The target is a mean nearest-neighbour distance of 2.887 Å for InSb (zinc blende), with a tolerance of 0.001 Å. Runs with SevenNet-l3i5 in SevenNet are made at different values of the biaxial strain in the (110) plane until it is met. No settings other than -1, 0, +1 and +2 % can be run.

The initial run is made at 0 % and gives 2.877 Å. So far the value is too low. The relevant fact is that stretching a crystal usually moves its atoms apart. Accordingly, +1 % is tried next. Its result is 2.881 Å. A linear estimate from the last two results points to about +2.5 %. The closest setting that can be used is +2 %. It yields 2.886 Å. The target of 2.887 Å is thus met within the tolerance. The search ends after three runs.

For reference, the runs are listed below. The order follows the sequence of the calculations.

```
strain (%)  mean nearest-neighbour distance (Å)
0                                         2.877
1                                         2.881
2                                         2.886
```